This search covers 12 crystals that contain sulfur and looks for a density of 5.3 g/cm³ within 0.1 g/cm³, using PBEsol as implemented in SIESTA for one candidate after another. Each candidate's mean atomic mass is known in advance and given below.

| candidate | mean atomic mass (u) |
|---|---|
| Cs4Ge3S3 (Fmm2) | 85 |
| K2TiSb2S6 (P-3) | 51 |
| MgZnS2 (P-4m2) | 38 |
| Y3PbS4 (Pm-3m) | 75 |
| Cd3SnS4 (Pm-3m) | 73 |
| ZnSnS2 (P4/mmm) | 62 |
| Ti7NbS8 (P-6m2) | 43 |
| RbCu3S2 (C2/m) | 57 |
| AlMo4S8 (F-43m) | 51 |
| Mn2ZnS4 (spinel) | 43 |
| Zn2CdS3 (P3m1) | 57 |
| RbLuS2 (R-3m) | 81 |

Earlier results tell us that for crystals that contain sulfur, the density is mostly higher when the mean atomic mass is higher. That guides the choice here. We begin with Ti7NbS8 and obtain 4.9 g/cm³. Since we fell short, we look for a higher mean atomic mass. K2TiSb2S6, at 51 u, gives 3.3 g/cm³. The result for K2TiSb2S6 moved away from the target, against the rule of thumb, so the mean atomic mass is not all that counts. We carry on with the search. Since we fell short, we look for a higher mean atomic mass. RbLuS2, at 81 u, gives 5.3 g/cm³. RbLuS2 meets the target with 5.3 g/cm³, after three runs.